### Which of the crystals of two elements reaches a chosen electronic permittivity

Among 9 crystals of two elements, we seek an electronic permittivity of 4.54, allowing a deviation of 0.09. Calculations with PBE+D3 in VASP 6.6.1 proceed one candidate at a time.

Earlier calculations give the band gap of each candidate, as the following table lists.

| candidate | structure | band gap (eV) |
|---|---|---|
| AlN | wurtzite | 4.2 |
| NaI | rock salt | 3.7 |
| MgF2 | fluorite | 6.3 |
| CdF2 | fluorite | 2.9 |
| BeCl2 | CdI2 type | 5.8 |
| AlP | zinc blende | 1.6 |
| BeCl2 | fluorite | 1.9 |
| NaCl | rock salt | 5.1 |
| SrF2 | fluorite | 6.8 |

The choice of the next candidate follows a trend seen in earlier results for crystals of two elements: a larger band gap mostly comes with a lower electronic permittivity.

We begin with CdF2, which gives 2.81.

We are below the target and move to AlP, whose band gap of 1.6 eV is smaller. This gives 8.11.

From a linear estimate through the last two points, the target requires a band gap near 2.5 eV. The nearest remaining candidate is BeCl2 (fluorite), at 1.9 eV, which gives 4.54.

This is the crystal the search looks for, and the search ends after three runs.